Search among crystals that contain nitrogen for a crystal with the wanted elastic constant C44

Which of 10 crystals that contain nitrogen has an elastic constant C44 of 49.7 GPa, within 5.0 GPa? We calculate the elastic constant C44 for one candidate at a time with PET-OMAD-S in UPET. The table below collects the formation energy of the candidates from earlier calculations.

<table>
<tr><th>candidate</th><th>structure</th><th>formation energy (eV/atom)</th></tr>
<tr><td>Ga4InAs2N3</td><td>R3m</td><td>-0.13</td></tr>
<tr><td>YSc2InN4</td><td>I4/mmm</td><td>-1.39</td></tr>
<tr><td>Y2Sc3N5</td><td>I4/mmm</td><td>-1.94</td></tr>
<tr><td>ZrHf2CN2</td><td>P3m1</td><td>-1.69</td></tr>
<tr><td>ScAlInN3</td><td>P3m1</td><td>-1.01</td></tr>
<tr><td>Pb2HN</td><td>R-3m</td><td>0.49</td></tr>
<tr><td>HfIn3N4</td><td>Pm-3m</td><td>-0.28</td></tr>
<tr><td>NbN</td><td>WC type</td><td>-1.35</td></tr>
<tr><td>TiNb2Mo3N6</td><td>P3m1</td><td>-0.98</td></tr>
<tr><td>MgHg2N2</td><td>P-3m1</td><td>0.47</td></tr>
</table>

Earlier results for crystals that contain nitrogen show that those with a higher formation energy mostly have a lower elastic constant C44. This guides the choice of the next candidate.

We start with Y2Sc3N5, which gives 138.9 GPa.

The result lies above the target. We move to a higher formation energy and take ScAlInN3 (-1.01 eV/atom), which yields 103.3 GPa.

The last two results suggest, by a linear estimate, a formation energy of about 0.39 eV/atom, so the next candidate is MgHg2N2 (0.47 eV/atom). Its result is 53.3 GPa.

The search therefore ends with this crystal as the one sought.